Search among crystals of space group P-6m2 for a target band gap

Candidates are taken from 10 crystals of space group P-6m2 and calculated one by one with VASP 6.6.1 at the HSE06 level, until one has a band gap within 0.10 eV of 1.93 eV. Input structures: relaxed with PBEsol. The following table lists the known mean atomic mass of each candidate.

```
candidate  mean atomic mass (u)
Nb2MoN3                    54.0
Y5AlN6                     46.3
Lu2ScAlO6                  51.8
Al2CO                      20.5
AlGaIn2O6                  42.2
BaLa3As3S                 101.4
Ba6LiBiN2                 106.8
Mn3N                       44.7
Cd3N                       87.8
LiScS2                     29.0
```

Earlier results for crystals of space group P-6m2 show that those with a higher mean atomic mass mostly have a smaller band gap. This guides the choice of candidates.

1. The search starts with AlGaIn2O6, which gives 3.58 eV.
2. Since the value is above the target, Nb2MoN3 is chosen for its higher mean atomic mass (54.0 u). Result: 0.00 eV.
3. Linear estimate from the last two results: mean atomic mass ≈ 47.6 u. Nearest remaining candidate: Y5AlN6 (46.3 u), result 1.94 eV.

Search complete: this crystal meets 1.93 eV.